Al2O3 (C2/m): band gap against share of Al replaced by Ga

Runs in GPAW 26.7.0 with revPBE are used to find the share of Al replaced by Ga at which the band gap of Al2O3 (C2/m) comes to 2.827 eV, to within 0.100 eV. The structures had been relaxed beforehand with PBEsol. No setting other than 0, 25, 50, 75 and 100 % can be run.

The first run, at 50 %, gives 3.330 eV. The value is above the target. With only one run the direction is unclear, so 75 % is tried next, giving 2.806 eV. That is within the tolerance, so the search ends here.